Reaching a chosen density in Si6SnPb (R3m) by adjusting biaxial strain in the (0001) plane

Calculations with PBE in GPAW are used to determine the biaxial strain in the (0001) plane at which the density of Si6SnPb (R3m) comes to 4.29 g/cm³, within a tolerance of 0.01 g/cm³. For this question we are restricted to runs at -1.5, -1, -0.5 and 0 %.

At 0 %, the initial run gives a value of 4.22 g/cm³. The result up to this point is too low. It is known that stretching a crystal usually lowers its density, so the setting has to be shifted accordingly, and with -0.5 % the calculation gives 4.26 g/cm³. A straight line through the last two runs reaches the target at about -0.88 %. The nearest available setting is -1 %, and there the result is 4.29 g/cm³. With this result inside the tolerance, the search stops, having taken three runs in total.